Goal: find among 12 crystals that contain mercury a crystal whose band gap is 0.91 eV, within 0.06 eV. Each candidate was calculated separately with HSE06 in the unnamed code. Before these calculations, all structures had already been relaxed with r2SCAN.

The mean atomic mass was already known for every candidate and is listed below.

| candidate | structure | mean atomic mass (u) |
|---|---|---|
| MgHg2S3 | Imm2 | 86.94 |
| Cd3HgTe4 | P3m1 | 131.03 |
| Zn3Hg2SeS4 | R3m | 80.45 |
| ZnHg5Te6 | I222 | 152.83 |
| HgSn5Se6 | C2/m | 105.66 |
| ZnHg3Te4 | P-43m | 147.19 |
| Zn2CdHgTe4 | R3m | 119.27 |
| CdHg2S3 | Imm2 | 101.63 |
| Be3HgO4 | I-42m | 36.45 |
| Hg2TeS | R3m | 140.21 |
| Zn3Hg3Se2S4 | P3m1 | 90.34 |
| HgSe | rock salt | 139.78 |

For crystals that contain mercury, earlier results indicated that the band gap is mostly smaller where the mean atomic mass is higher. The choice was guided by this.

We started with HgSn5Se6, which gave 0.00 eV.

Too low. The next candidate, Zn3Hg2SeS4, had a lower mean atomic mass of 80.45 u and came out at 1.28 eV.

A linear estimate gave about 87.74 u for the mean atomic mass. The closest candidate left was MgHg2S3, with 86.94 u, and it came out at 1.51 eV.

MgHg2S3 did not follow the rule of thumb: its result lay further from the target. The mean atomic mass was not all that mattered, so we kept going. Since the result was too high, we chose CdHg2S3, with a higher mean atomic mass (101.63 u). Its result was 0.92 eV.

The result was within the tolerance, and the search ended with this crystal.